**Candidates among crystals of three elements with a prescribed maximum zone-centre phonon frequency without LO shift**

We sought, among 11 crystals of three elements, one with a maximum zone-centre phonon frequency without LO shift of 316.3 cm⁻¹, within 20.0 cm⁻¹. The maximum zone-centre phonon frequency without LO shift was calculated for one candidate at a time, using PBE in VASP. The mean nearest-neighbour distance of each candidate, known from earlier calculations, is listed in the following table.

| candidate | mean nearest-neighbour distance (Å) |
|---|---|
| Sc4GaN5 (C2/m) | 2.220 |
| YGaSb2 (P3m1) | 2.787 |
| Si2SnO6 (C2) | 1.669 |
| BaSrO2 (R-3m) | 2.679 |
| SnPbSe2 (Pmm2) | 2.971 |
| Na2NiO2 (I4/mmm) | 1.965 |
| Li2CuS2 (P-4m2) | 2.371 |
| SrTaO3 (cubic perovskite) | 2.201 |
| TiRe2Mo (Heusler) | 2.705 |
| Pd2SiGe (P4/mmm) | 2.650 |
| TaMoN2 (P-3m1) | 2.208 |

In earlier results for crystals of three elements, those with a larger mean nearest-neighbour distance were mostly found to have a lower maximum zone-centre phonon frequency without LO shift, and the candidates were selected accordingly.

With Sc4GaN5 as the first candidate, the maximum zone-centre phonon frequency without LO shift is 607.9 cm⁻¹.

Being too high, the value calls for a larger mean nearest-neighbour distance. For Pd2SiGe, with 2.650 Å, the result is 174.1 cm⁻¹.

Following the linear estimate of about 2.509 Å for the mean nearest-neighbour distance, the next candidate was Li2CuS2 (2.371 Å), which yields 443.6 cm⁻¹.

With the results in hand and the search rule applied, the wanted crystal is expected to have a mean nearest-neighbour distance between 2.371 Å and 2.650 Å. Among the candidates not yet tried, none lies in that range, and the search therefore ends here. The closest value was found for Li2CuS2, namely 443.6 cm⁻¹.